A survey of crystals of space group P4/nmm that contain arsenic for a chosen volume per atom

The question here is which of 11 crystals of space group P4/nmm that contain arsenic has a volume per atom of 14.6 Å³, within 0.2 Å³, with the volume per atom calculated for one candidate at a time at the PBE level in Quantum ESPRESSO 7.5. Each candidate's mean atomic mass, known from the outset, is collected in the table that follows.

| candidate | mean atomic mass (u) |
|---|---|
| LiPd2AsO4 | 44.84 |
| MgCuAs | 54.26 |
| LaZn2GaAs | 82.86 |
| MnAuAs | 108.94 |
| YCuAs2 | 75.57 |
| MnCuAs | 64.47 |
| LiBeAs | 30.29 |
| LaZn2InAs | 91.88 |
| SrPt2As2 | 125.52 |
| SrZnAsF | 61.73 |
| LaZn2AlAs | 74.31 |

The choice of candidates was guided by earlier results for crystals of space group P4/nmm that contain arsenic, in which a higher mean atomic mass is mostly accompanied by a larger volume per atom. The search starts with YCuAs2, for which the calculation gives 19.0 Å³. The value lies above the target, which points to a candidate whose mean atomic mass is lower. For LiBeAs, with 30.29 u, the result is 14.5 Å³. This value matches the target of 14.6 Å³ within the tolerance, so this crystal is the one sought.